## Matching a target maximum zone-centre phonon frequency without LO shift within crystals that contain tellurium

Which of 12 crystals that contain tellurium has a maximum zone-centre phonon frequency without LO shift of 135.8 cm⁻¹ within 7.0 cm⁻¹? The maximum zone-centre phonon frequency without LO shift is calculated with PET-MAD-S 1.6 in UPET 0.3.1, one candidate at a time.

Values of mean nearest-neighbour distance for all candidates, taken from earlier calculations, are as follows.

| candidate | mean nearest-neighbour distance (Å) |
|---|---|
| LiGaTe2 (I4/mcm) | 2.8276 |
| Pd2Te2SeS (Pm) | 2.5571 |
| LiAuTe (P6_3/mmc) | 2.8809 |
| HgPbTe2 (P3m1) | 2.9251 |
| Mg5TeS4 (I-4m2) | 2.4955 |
| Mg2Zn2Te3Se (Pmm2) | 2.6048 |
| Cd6TeSe3S2 (P3m1) | 2.6169 |
| Cd6TeS5 (C2) | 2.5676 |
| CdAu2SiTe4 (I-42m) | 2.6385 |
| Zn2TeS (P3m1) | 2.4186 |
| Hg4Te3S (P-4m2) | 2.7561 |
| In3Te4 (Fd-3m) | 2.9060 |

For crystals that contain tellurium, earlier results indicate that the maximum zone-centre phonon frequency without LO shift is mostly lower where the mean nearest-neighbour distance is larger. This guides the choice. For the first candidate, Mg5TeS4, the maximum zone-centre phonon frequency without LO shift is 395.4 cm⁻¹. Being too high, the result calls for a larger mean nearest-neighbour distance. HgPbTe2, with 2.9251 Å, gives 133.3 cm⁻¹. This result is within tolerance of the target, so this is the crystal sought.